The question was which of 12 crystals of space group Pm-3m had a volume per atom of 34.8 Å³, within 0.6 Å³. We calculated the volume per atom one candidate at a time, with PBE+SOC in the unnamed plane-wave code.

We already had the mean atomic mass of all candidates. Here it is.

```
candidate,mean atomic mass (u)
Ge,73
Bi,209
Sn,119
Cd3HgO4,75
Ga,70
Sb,122
In,115
Ag,108
Pb,207
Cd,112
Au,197
As,75
```

The choice followed earlier results for crystals of space group Pm-3m. In these, the volume per atom was mostly larger where the mean atomic mass was higher.

A first calculation on Au gave a volume per atom of 20.5 Å³.

Below the target. A crystal with a higher mean atomic mass was needed. We took Bi (209 u), which gave 36.3 Å³.

We drew a straight line through the last two results. It reached the target at a mean atomic mass of about 208 u. The closest remaining candidate was Pb (207 u). It gave 34.8 Å³.

That result lay within the tolerance. This was the crystal looked for, found after three runs.